The task is to find the strain along [0001] under uniaxial stress at which Mg2ZnO3 (P-3m1) has a minimum direct gap of 3.031 eV, within 0.010 eV. Calculations with LDA, run in ABINIT 10.8.3, provide the answer. The atomic positions and cell shapes were taken from PBE relaxations done beforehand. The available runs cover -1, 0, +1 and +2 % and nothing in between.

The search opens at +2 %, where the result is 2.836 eV. With the first run at an extreme setting already falling short, the search can move in one direction only. It continues with 0 % and obtains 2.988 eV. A linear estimate based on the last two runs lands at about -0.6 %, so the next run uses -1 %, the nearest available setting. It gives 3.056 eV. None of the settings works. The target of 3.031 eV lies between the values from -1 % and 0 %, adjacent settings that both fall outside the tolerance. Of these, -1 % is closer, with 3.056 eV. Interpolating linearly, the target corresponds to about -0.6 %.